We ask which of 13 crystals that contain tantalum has a Young's modulus of 72.06 GPa, within 10.00 GPa. The Young's modulus is calculated with PET-OMAD-S in UPET, one candidate at a time. The formation energy of every candidate is already known from earlier calculations and is collected below.

| candidate | structure | formation energy (eV/atom) |
|---|---|---|
| YTaGa3Ag3 | P-4m2 | -0.14 |
| Ta2Al3C4 | P6_3/mmc | -0.32 |
| TaMo3N4 | P-3m1 | -0.74 |
| TaNb2P3 | I4/mmm | -0.65 |
| TiTaRh6 | Fm-3m | -0.64 |
| Ta4V6SiGe | P-3m1 | -0.33 |
| TaW3N4 | Amm2 | -0.57 |
| TaNb2P3 | Fdd2 | -1.08 |
| Ta2NbW2C5 | C2/m | -0.33 |
| TaSi5Ge6 | Pmm2 | 0.25 |
| Ta5SbAs3 | Cm | -0.47 |
| TaVC2 | P4/mmm | -0.56 |
| Hf6TaWC8 | I4/mmm | -0.85 |

The choice of candidates is guided by earlier results for crystals that contain tantalum, in which a higher formation energy usually came with a lower Young's modulus.

The first candidate is TaW3N4, and its Young's modulus comes out as 376.50 GPa.

As the value is too high, the next candidate should have a higher formation energy. For TaSi5Ge6, with 0.25 eV/atom, the calculation gives 74.98 GPa.

The search thus ends with this crystal, which matches the target of 72.06 GPa within the tolerance. In total it took two runs.